PdPtTe4 (P2_1/c): the strain along [001] under uniaxial stress for a given uniaxial stress

The question is which strain along [001] under uniaxial stress brings the uniaxial stress of PdPtTe4 (P2_1/c) to 0.9 GPa within 0.2 GPa. It is answered by runs with PBEsol in VASP 6.6.1. The available settings are limited to -2.4, -1.2, +1.2 and +2.4 %.

At −2.4 %, the first calculation gives −2.0 GPa. So far the value is too low. It is known that more stretching needs more tensile stress. This points to −1.2 % as the next setting. The result is −1.0 GPa.

By a straight line through the last two results, the target lies at about +1.1 %. The nearest setting available is +1.2 %. There the result is 0.9 GPa. The result is close enough to the target. No further runs are needed.